The aim is to establish the strain along [001] under uniaxial stress for which the mean nearest-neighbour distance of TiW (Cmmm) lies within 0.001 Å of 2.772 Å. To this end, runs at several settings were made with EAM in LAMMPS. The available settings are restricted to 0, +1.2, +2.4 and +3.6 %, and no intermediate values can be computed.

Starting at 0 %, one obtains 2.782 Å.
The search began at a setting at the edge of the range, where the value proved too high. This leaves settings on a single side, of which +1.2 % comes next. Its result is 2.777 Å.
Drawing a straight line through the two most recent results, one expects the target at roughly +2.4 %. At +2.4 %, the nearest setting to this, the value is 2.772 Å.
The deviation from the target is within the tolerance, and the search ends here.